The aim is to find, among 13 crystals of space group Pmn2_1, one with a minimum direct gap of 2.401 eV within 0.200 eV. Candidates are calculated one at a time with r2SCAN in the unnamed plane-wave code.

The mean nearest-neighbour distance of every candidate is known from previous calculations and is tabulated as follows.

```
candidate   mean nearest-neighbour distance (Å)
InAlN2                                    1.946
TiWO5                                     1.795
HgCdSe2                                   2.661
ZrGeO4                                    1.938
MgZnO2                                    1.944
HgCdTe2                                   2.840
Li3TaO4                                   1.892
HgSO4                                     1.610
FeAsI                                     2.441
ScTaO4                                    1.909
LiAgCl2                                   2.405
HfTiNi2Sn2                                2.556
TiGeO4                                    1.899
```

The choice is guided by earlier results for crystals of space group Pmn2_1: in these, a larger mean nearest-neighbour distance mostly accompanies a smaller minimum direct gap.

First, TiWO5 is calculated, giving 2.142 eV.

The value lies below the target. The next candidate has a smaller mean nearest-neighbour distance: HgSO4, at 1.610 Å, which gives 2.438 eV.

This matches the target of 2.401 eV within the tolerance, so the search is complete.